Among 13 crystals of space group I4/mmm, a crystal is sought whose bulk modulus is 42 GPa ± 8 GPa. Candidates are calculated one by one with SevenNet-0 in SevenNet 0.13.0. The table lists the volume per atom of each candidate as obtained in earlier calculations.

```
candidate  volume per atom (Å³)
Hf2TiC2O                  11.59
Nd2CuS4                   21.28
Mg6HgO7                   10.72
Zr3Hf2N5                  12.06
Mg4CuSe5                  20.36
WGe2                      15.51
Sc2TeO2                   16.58
Na5In3O4                  17.79
Sr4As2O                   28.02
MgPd2Pt5                  15.66
MnNi2Pd                   12.85
Ca3Ru2O7                  12.66
Ba3Zr2O7                  16.66
```

In earlier results for crystals of space group I4/mmm, the bulk modulus mostly falls as the volume per atom rises: a larger volume per atom goes with a lower bulk modulus. The candidates are chosen accordingly.

Mg4CuSe5 is calculated first. Its bulk modulus is 61 GPa. Since the value lies above the target, Nd2CuS4 is chosen for its larger volume per atom of 21.28 Å³. It yields 95 GPa. The result for Nd2CuS4 runs counter to the expected trend and moves away from the target, which shows that more than the volume per atom is involved. Further candidates are calculated. Since the value lies above the target, Sr4As2O is chosen for its larger volume per atom of 28.02 Å³. It yields 42 GPa. This is the crystal sought. The search is complete after three runs.